**A target maximum zone-centre phonon frequency without LO shift among crystals of space group P-4m2**

Among 10 crystals of space group P-4m2, a crystal with a maximum zone-centre phonon frequency without LO shift of 293.5 cm⁻¹ within 10.0 cm⁻¹ is sought. The maximum zone-centre phonon frequency without LO shift is calculated for one candidate at a time, with PBE+D3(BJ) in CP2K. Values of volume per atom from earlier calculations are available for all candidates. They are given below.

```
candidate  volume per atom (Å³)
Cd6SeS5                   25.90
In2SbAs                   31.93
In2SbN                    24.26
Hg6SeS5                   26.75
In4Sb3As                  33.74
Al2PN                     14.68
GePb4C3                   22.18
AlInP2                    22.84
In2AsP                    27.23
ZnHgTeS                   27.06
```

The choice is guided by earlier results for crystals of space group P-4m2, in which a larger volume per atom mostly came with a lower maximum zone-centre phonon frequency without LO shift.

For ZnHgTeS, the first candidate, a maximum zone-centre phonon frequency without LO shift of 260.9 cm⁻¹ is obtained. As the last value lies below the target, Cd6SeS5, with a smaller volume per atom of 25.90 Å³, follows. It yields 290.4 cm⁻¹. This result is close enough to 293.5 cm⁻¹, and the crystal is taken as the one sought. In total, two runs were made.